Using PBE in the unnamed code, we searched among 12 crystals of space group P-62m for one whose elastic constant C13 is 195.23 GPa, allowing a deviation of 4.00 GPa, and calculated the candidates one by one. Earlier calculations have already given the mean nearest-neighbour distance for every candidate, and these values are collected in the following table.

| candidate | mean nearest-neighbour distance (Å) |
|---|---|
| TaNb5N6 | 2.2303 |
| Ta2WN3 | 2.0629 |
| LaMgTl | 3.1542 |
| AlNi6Sn2 | 2.4581 |
| Rb5CuSe3 | 3.0034 |
| MgAgP | 2.6369 |
| Mg3ZnIn2 | 3.0198 |
| Ni6Sn2P | 2.3427 |
| LiMgP | 2.5632 |
| ZrHf5N6 | 2.2715 |
| LaMgGa | 3.0325 |
| CaLiAs | 2.8387 |

Since earlier work on crystals of space group P-62m found that a larger mean nearest-neighbour distance usually accompanies a lower elastic constant C13, the candidates were chosen with this in mind. We began with CaLiAs and obtained an elastic constant C13 of 23.29 GPa. This is too low, so we turned next to a crystal with a smaller mean nearest-neighbour distance, namely Ta2WN3, whose mean nearest-neighbour distance is 2.0629 Å. It gave 196.15 GPa. With this result the sought crystal had been found, and no further candidates were examined.